This search goes through 10 films that contain arsenic to find an electron affinity of 3.58 eV within 0.04 eV. The calculations use PBE in GPAW with local orbitals, one candidate at a time. We list the band gap of the candidates in the table below. The values are taken from earlier calculations.

```
candidate           crystal structure                    film  band gap (eV)
In6BiSb3As2(11-20)                  –  7 Å, As at the surface           0.39
B2AsN(010)                       C2/m                   5.2 Å           0.29
ZnGeAsP(11-20)                    R3m                   8.0 Å           0.26
AlBAs2(11-20)                     R3m                   7.4 Å           0.76
As2Te2S(010)                     C2/m                   7.7 Å           0.79
Ga5Sb2As3(100)                     C2                   9.4 Å           0.87
AlInAsP(11-20)                    R3m                   6.2 Å           0.50
Ga2InSb2As(11-20)                P3m1                   4.4 Å           1.24
PbSbAsO6(11-20)                  P312                   5.2 Å           2.65
Ga5Sb4As(100)                    Imm2                   6.5 Å           0.22
```

The choice of candidates is guided by earlier results for films that contain arsenic. In these, the electron affinity is mostly smaller when the band gap is larger. For Ga5Sb4As(100), the first candidate, the electron affinity is 4.33 eV. This result is too high, so the next candidate should have a larger band gap. It is Ga2InSb2As(11-20), with a band gap of 1.24 eV, and gives 3.60 eV. The crystal therefore meets the target. No further candidates were examined.